Out of 13 crystals that contain vanadium, we want the one with a shear modulus of 102.26 GPa, within 7.00 GPa. Candidates are calculated in turn with PET-OMat-S, using UPET.

Earlier calculations provide the formation energy for every candidate, listed in the following table.

\begin{tabular}{lr}
\hline
candidate & formation energy (eV/atom) \\
\hline
V6BiSb (P-6m2) & 0.05 \\
VCu3 (P4/mmm) & 0.06 \\
Ta2NbVSe8 (P-1) & -0.62 \\
VWB2 (Amm2) & -0.65 \\
TiVCo2Si2 (P2\_1/m) & -0.71 \\
Zr2VMn4W (R-3m) & -0.09 \\
TaVN (P4/nmm) & -0.89 \\
ScVAlAs (Pm) & -0.38 \\
HfVSi (half-Heusler) & 0.38 \\
TaNbVN3 (P-6m2) & -1.14 \\
V2Co3PtSi2 (Pm) & -0.30 \\
HfVSiC (P4/mmm) & 0.16 \\
Ti5VN6 (C2/m) & -1.66 \\
\hline
\end{tabular}

In earlier results for crystals that contain vanadium, the shear modulus was mostly lower where the formation energy was higher. This tells us which candidate to try next.

The first calculation, for Ti5VN6, gives a shear modulus of 151.59 GPa. Too high. We move to a higher formation energy and take TaNbVN3, with −1.14 eV/atom, which gives 211.80 GPa. TaNbVN3 went the wrong way despite its formation energy. So formation energy alone does not decide it, and the search goes on. Since that is too high, we choose Zr2VMn4W, with a higher formation energy of −0.09 eV/atom, and obtain 65.59 GPa. Drawing a line through the last two points, the target sits near a formation energy of −0.35 eV/atom. ScVAlAs comes closest with −0.38 eV/atom and gives 46.47 GPa. Against the rule of thumb, ScVAlAs landed further from the target. The formation energy clearly is not the whole story, so we keep going. Since that is too low, we choose TaVN, with a lower formation energy of −0.89 eV/atom, and obtain 130.52 GPa. Fit a straight line to the last two results and the target falls at a formation energy of roughly −0.72 eV/atom. We take TiVCo2Si2, with −0.71 eV/atom, and get 98.70 GPa. That matches the target 102.26 GPa within the tolerance, so this is the crystal we wanted.